Aim: find the biaxial strain in the (11-20) plane at which GeSn4C3 (P3m1) has a volume per atom of 18.828 Å³, within 0.030 Å³. Calculations with PBEsol in GPAW. Runs can be set up at -1.5, -0.75, 0, +0.75 and +1.5 %. Intermediate settings are not possible.

At -0.75 % the first run gives 18.343 Å³. Value too low at this point. Because stretching a crystal usually gives it more volume, the correction points toward +0.75 %. Run at +0.75 %: 18.639 Å³. A straight line through the last two runs reaches the target at about +1.71 %. Nearest available setting +1.5 %: 18.825 Å³. That meets the target 18.828 Å³ within tolerance. Search stopped after three runs.